Task: find the share of Zn replaced by Hg that gave ZnS (zinc blende) a mean nearest-neighbour distance of 2.39 Å, to within 0.01 Å. The calculations were done with PBEsol in Quantum ESPRESSO. Only 0, 25, 50, 75 and 100 % were open to calculation, so the answer had to be chosen from among these values.

The first run, at 25 %, gave 2.35 Å.

As the first value was too low and its trend unknown, a second run was made at 75 %, which gave 2.41 Å.

From the last two runs, a linear estimate put the target at about 58 %. The nearest setting we could use was 50 %. It gave 2.39 Å.

This fell within the tolerance, so the search was complete after three runs.